### Search for a given bulk modulus among crystals that contain aluminium

For 11 crystals that contain aluminium, the bulk modulus is calculated successively with SevenNet-0 in SevenNet until one is found with a value of 47.12 GPa, within 3.00 GPa. Previous calculations have established the formation energy of each candidate, and these values are summarized in the table.

```
candidate	formation energy (eV/atom)
Ti2Al5CoCuIr (Pm)	-0.559
Al4GaB3As8 (Cm)	-0.116
MnAlSi (P4/nmm)	-0.376
TiAlCoIr (P4mm)	-0.771
AlGa3Sb2As2 (Pmm2)	-0.253
ScAlAg2O4 (P-3m1)	-2.098
Ti2Al3Cu (Cm)	-0.386
AlGa2AsP2 (P3m1)	-0.476
LiAlSiGeO6 (C2)	-2.465
ScAlInBiO6 (R3)	-2.217
Y2ScAlO6 (P-6m2)	-3.415
```

Among crystals that contain aluminium, previous calculations indicate that a higher formation energy generally accompanies a lower bulk modulus. The search is directed accordingly. For AlGa2AsP2, the first candidate, the bulk modulus is found to be 74.03 GPa. The value lies above the target. The next candidate is therefore AlGa3Sb2As2, with a higher formation energy of -0.253 eV/atom, and its calculation yields 48.11 GPa. This crystal is therefore the one sought, and the search concludes.